# Finding the share of Cl replaced by I that gives LiCl (rock salt) a target lattice parameter a

The aim of this search is to find the share of Cl replaced by I at which the lattice parameter a of LiCl (rock salt) reaches 5.85 Å, within 0.03 Å. Each run is a PBEsol calculation in SIESTA. Only the settings 0, 25, 50, 75 and 100 % can be computed.

Starting at 100 %, the calculation returns 5.94 Å.
The first run used the setting at one end of the available range, and its result was too high. Only settings on one side of it remain, so the next run uses 75 %, which gives 5.78 Å.
The search ends without a setting inside the tolerance. Between 75 % and 100 %, two adjacent settings, the result passes through 5.85 Å, yet neither run is close enough. The nearer one is 75 %, giving 5.78 Å, and a linear estimate puts the target at roughly 86 %.